Finding the biaxial strain in the (001) plane that gives ScTaB4 (Pmmm) the wanted mean nearest-neighbour distance

At what biaxial strain in the (001) plane does ScTaB4 (Pmmm) reach a mean nearest-neighbour distance of 1.9930 Å, within 0.0010 Å? To find out, I run calculations with PBE in VASP. The calculations can be set up at -1.5, -1, -0.5 and 0 %, and at no other settings.

The first run, at -1 %, gives 2.0005 Å. So far the result is too high. It is known that stretching a crystal usually moves its atoms apart. That points to -1.5 % as the next setting, and it gives 1.9930 Å. With this result inside the tolerance, the search is complete after two runs.